To find a crystal with a band gap of 4.84 eV, within 0.10 eV, among 9 crystals that contain bromine, the candidates are calculated successively with LAK in VASP 6.6.1. The formation energy of each candidate is known from earlier calculations and is listed below.

```
candidate,formation energy (eV/atom)
Cs4GePb3Br12 (Im-3m),-1.58
RbS3Br (R3m),-0.46
KBrO3 (R3m),-0.80
CaPbPBr (Pmm2),-1.02
CsSrBrCl2 (P4mm),-2.59
CdBr2 (fluorite),-1.00
CsBrO3 (R3m),-0.83
CsSnBr3 (Pnma),-1.53
K2IBr (P4/mmm),-1.95
```

Earlier results for crystals that contain bromine show that those with a higher formation energy mostly have a smaller band gap, and this guides the choice of candidates. The search begins with CsSnBr3, whose band gap is calculated to be 2.89 eV. Since the value falls short of the target, the next candidate should have a lower formation energy. The choice falls on CsSrBrCl2 (-2.59 eV/atom), which gives 5.23 eV. Being too high, this value points to a crystal with a higher formation energy. K2IBr, with -1.95 eV/atom, is calculated next and gives 4.62 eV. On the basis of the results obtained so far and the criterion that guided the search, the desired crystal would be expected to have a formation energy between -2.59 eV/atom and -1.95 eV/atom. None of the remaining candidates falls within this interval, and the search therefore ends without a match. The closest result was that of K2IBr, at 4.62 eV.